## Which pressure brings VSnAs2Cl2 (P2/m) to the target mean nearest-neighbour distance?

Here we search for the pressure at which the mean nearest-neighbour distance of VSnAs2Cl2 (P2/m) equals 2.4661 Å to within 0.0010 Å, using rVV10 in the unnamed plane-wave code. Calculations are only available at the following settings: 0, 0.5, 1, 1.5 and 2 GPa.

Our first run is at 0 GPa and gives 2.4842 Å. The value so far is too high. Since pressure usually brings the atoms closer together, the next setting to try is 1 GPa, which gave 2.4731 Å.

From a straight line through the two latest points, the target should lie near 1.63 GPa. At 1.5 GPa, the nearest available setting, we get 2.4682 Å. The last step went the right way but not far enough, so we go further, to 2 GPa. That gives 2.4634 Å. The target of 2.4661 Å lies between the results for 1.5 GPa and 2 GPa, which are neighbouring settings, but neither is within the tolerance. The closer one is 1.5 GPa, with 2.4682 Å. A straight line between the two results reaches the target at about 1.72 GPa.